Question: at which strain along [110] under uniaxial stress does the mean nearest-neighbour distance of GaCuS2 (I-42d) reach 2.284 Å, within 0.001 Å? I answer it with r2SCAN calculations in the unnamed plane-wave code. I can only run the calculations at -3, -2, -1 and 0 %.

I start at 0 %, which gives 2.294 Å. Stretching a crystal usually moves its atoms apart. With the current value too high, that points me to -1 %, and the run there gives 2.289 Å. From a straight line through the last two runs the target should lie at about -2.0 %. At -2 %, the closest I can use, I get 2.284 Å. The result matches the target of 2.284 Å closely enough, so I end the search.